At what biaxial strain in the (001) plane does the volume per atom of AlP (zinc blende) reach 21.018 Å³, to within 0.040 Å³? We answer this with calculations using PBEsol in ABINIT 10.8.3. The runs are restricted to -1.5, 0, +1.5 and +3 %, and no other settings can be used.

The first calculation is made at 0 % and gives 20.447 Å³. The current value is too low, and stretching a crystal usually gives it more volume. This points towards +1.5 %, where the result is 20.732 Å³.

A linear estimate from the last two runs puts the target at about +3.0 %. The nearest setting we can use is +3 %, giving 20.991 Å³. With 20.991 Å³ at +3 %, the target is met, after three runs in all.